# Adjusting the biaxial strain in the (001) plane to set the mean nearest-neighbour distance of PtS (P4_2/mmc)

The search concerned PtS (P4_2/mmc): at which biaxial strain in the (001) plane would its mean nearest-neighbour distance be 2.3253 Å, within 0.0008 Å? It was carried out with r2SCAN in GPAW 26.7.0. No settings other than -1.5, -0.75, 0, +0.75 and +1.5 % could be used for the runs.

The value obtained in the first run, at 0 %, was 2.3209 Å.

So far the result had been too low. It is known that stretching a crystal usually moves its atoms apart. The search therefore moved to +0.75 %, and this gave 2.3249 Å.

With this value inside the tolerance, the search was complete after two runs.